A density of 5.773 g/cm³ is wanted, within 0.100 g/cm³. The candidates are 11 crystals of space group P-3m1 that contain oxygen. Each is calculated in turn, with PBEsol in SIESTA 5.4.2. Known values of mean atomic mass are given for all candidates in the following table.

| candidate | mean atomic mass (u) |
|---|---|
| SnSiO4 | 35.13 |
| Ba2SrO3 | 68.38 |
| Zr2HfO6 | 50.77 |
| YScAl2O6 | 28.38 |
| YAl2InO6 | 35.37 |
| MgZn2O3 | 33.84 |
| Ba3SrNb2O9 | 55.29 |
| MgCd2O3 | 49.52 |
| La2SeO2 | 77.76 |
| MgHg2O3 | 78.91 |
| HfAl2CdO6 | 44.09 |

Among crystals of space group P-3m1 that contain oxygen, a higher mean atomic mass has mostly been found together with a higher density. The choice of candidates is guided by this.

The first choice is La2SeO2, with a result of 6.385 g/cm³. Too high a value is found. Next comes Ba2SrO3, whose mean atomic mass is lower, at 68.38 u. The result is 5.814 g/cm³. With Ba2SrO3, the target is reached: 5.814 g/cm³. The search is complete after two runs.